Tuning the density of states near the Fermi level of TiFe (CsCl type) by thickness of a film with (110) faces

The aim is to determine at which thickness of a film with (110) faces the density of states near the Fermi level of TiFe (CsCl type) reaches 0.596 states/eV per atom, within 0.040 states/eV per atom. This is addressed with calculations at the r2SCAN+rVV10 level in VASP. Prior to these calculations, the structures had been relaxed with r2SCAN. Calculations are available only at 4.1, 8.2, 12.4 and 16.5 Å.

A first calculation at 4.1 Å yields 1.315 states/eV per atom. A value that is too high at the very edge of the range leaves only one direction open. Accordingly, 8.2 Å is tried next, with a result of 0.781 states/eV per atom. The result approached the target without reaching it, so the search continues in the same direction. At 12.4 Å the value is 0.578 states/eV per atom. This lies within the tolerance, and no further runs are required.

The table below summarises every run described above, in the sequence in which it was performed.

| thickness (Å) | DOS within 0.2 eV of the Fermi level (states/eV per atom) |
|---|---|
| 4.1 | 1.315 |
| 8.2 | 0.781 |
| 12.4 | 0.578 |